For HfNb2MoC4 (C2/m) I look for the strain along [001] under uniaxial stress that brings the volume per atom to 11.083 Å³, give or take 0.008 Å³, using PBEsol in VASP 6.6.1. I can only run the calculations at -1.5, -0.75, 0, +0.75 and +1.5 %.

I start at +1.5 %, which gives 11.117 Å³.

Stretching a crystal usually gives it more volume. With the current value too high, that points me to 0 %, and the run there gives 11.038 Å³.

The linear estimate from the last two runs is about +0.85 %. Nearest setting available: +0.75 %. Result: 11.078 Å³.

Close enough to 11.083 Å³. I stop the search after three runs.